A minimum direct gap of 2.16 eV, within 0.20 eV, is sought among 15 crystals of three elements. For this purpose, the candidates are calculated individually with GPAW at the PBE0@PBE level. The structures used here were obtained from a previous relaxation with PBE+D3(BJ).

The mean atomic mass of each candidate is already known and is listed in the following table.

```
candidate,structure,mean atomic mass (u)
Hf3SnS8,P-3m1,75.9
Sn2SeS3,Pmc2_1,68.8
TaSbF8,P2/m,45.5
Sn4SeS7,P3m1,64.9
Bi3SbS6,R-3m,94.1
GaInSe2,Cm,85.6
LuAlO3,P3m1,50.0
WMo3S8,Pmm2,60.7
NaHS,P4/nmm,18.7
NbSbCl8,Cmmm,49.8
LiIO4,I4_1/a,33.0
HfNCl,Pmmn,76.0
Al4Se3S,Pm,47.1
SnPbO2,P4/nmm,89.5
Bi3SbTe6,R-3m,151.4
```

The choice of the next candidate was guided by earlier results for crystals of three elements, according to which the minimum direct gap mostly falls as the mean atomic mass rises.

Starting with WMo3S8, a value of 2.60 eV is obtained. As the value exceeds the target, a candidate with a higher mean atomic mass is chosen, namely Sn2SeS3 (68.8 u), which yields 2.26 eV. As this value lies within the tolerance of the target, the search among the crystals was concluded with this candidate.